We have 8 crystals of space group I-4m2 that contain arsenic and want one whose minimum direct gap is 1.17 eV, give or take 0.04 eV. The minimum direct gap is calculated with PBE+D4 in CP2K, one candidate at a time. Here is the volume per atom of every candidate, as found in earlier calculations.

```
candidate   volume per atom (Å³)
In5AsP4                   26.374
AlGa2SbAs2                24.818
Al3SbAs2                  24.825
Al3Ga2As5                 22.794
Al3AsP2                   21.106
Ga3AsP2                   21.068
AlGa2As2P                 21.979
In3AsP2                   26.744
```

In earlier results for crystals of space group I-4m2 that contain arsenic, those with a larger volume per atom have tended to show a smaller minimum direct gap, and we use that to choose the next candidate.

First up is In3AsP2, with a minimum direct gap of 0.19 eV.

Since we fell short, the next candidate is AlGa2As2P, whose volume per atom is smaller at 21.979 Å³. It comes out at 1.29 eV.

Going by a linear estimate from the last two results, the target lies at a volume per atom of about 22.499 Å³. The best match left is Al3Ga2As5 at 22.794 Å³, giving 1.16 eV.

That matches the target of 1.17 eV, so this crystal is our answer and the search is done.